We want to know at which pressure the density of MgCd2Sn3O6 (P4mm) reaches 6.54 g/cm³, within 0.04 g/cm³. We answer this with SevenNet-l3i5+D3(BJ) calculations in SevenNet 0.13.0. Runs are available at 0, 1.5, 3 and 4.5 GPa and at no other settings.

At 4.5 GPa, the starting point, the calculation yields 6.84 g/cm³.
The value obtained so far is too high. Since pressure raises the density, the next run uses 3 GPa, which gives 6.67 g/cm³.
Fitting a straight line through the last two runs, we expect the target near 1.9 GPa. The closest setting available is 1.5 GPa, and there the result is 6.46 g/cm³.
The target of 6.54 g/cm³ is bracketed by the results of the adjacent settings 1.5 GPa and 3 GPa, and neither result lies within the tolerance. This ends the search without a match. The best available is 1.5 GPa, with 6.46 g/cm³, while a straight line between the two results gives about 2.1 GPa as the setting that would reach the target.